## Finding the thickness of a film with (100) faces that gives ZnGeN2 (Pna2_1) the wanted band gap

Our question is this: which thickness of a film with (100) faces brings the band gap of ZnGeN2 (Pna2_1) to 0.99 eV, to within 0.01 eV? To find out, we run calculations with PBE in VASP. One practical point before we go on: calculations can be done only at 5.5, 8.3, 11 and 13.8 Å.

The calculation at 11 Å comes first and gives 1.02 eV. Too high. To see which way the value moves, we need a second run, this time at 5.5 Å. It gives 1.47 eV. The last change went in the wrong direction. On the other side, at 13.8 Å, the result is 0.99 eV. That is close enough to the target of 0.99 eV, so the search stops here after three runs.